Target maximum zone-centre phonon frequency without LO shift for Sr2BBrN2 (R-3m) and the biaxial strain in the (0001) plane that yields it

This entry searches for the biaxial strain in the (0001) plane at which Sr2BBrN2 (R-3m) has a maximum zone-centre phonon frequency without LO shift of 1750 cm⁻¹, within 1 cm⁻¹. All runs use PBEsol in VASP. Runs are available only at -3, -2, -1 and 0 %.

Starting at 0 % gives 1729 cm⁻¹.

The first run sat at an extreme setting and came out too low. That leaves settings on one side only. -1 % is next. It gives 1736 cm⁻¹.

By a straight line through the last two results, the target lies near -3.0 %. So the next run is at -3 %. It gives 1750 cm⁻¹.

This meets the target of 1750 cm⁻¹. No further runs.